For GaCuS2 (I-42d), I'm looking for the biaxial strain in the (110) plane that gives a band gap of 1.30 eV ± 0.01 eV, using MS1 in VASP. The crystal structures were relaxed with HSE06 beforehand. The runs are limited to the following settings: -3.6, -2.4, -1.2 and 0 %.

Starting at 0 % gives 1.16 eV. First run: an extreme setting, and the value is too low. There is nothing further out in that direction, so the search moves the other way. −1.2 % gives 1.24 eV.

A linear estimate gives about −2.1 %. The closest available setting is −2.4 %, with 1.30 eV. That meets the target of 1.30 eV within the tolerance. The search is finished.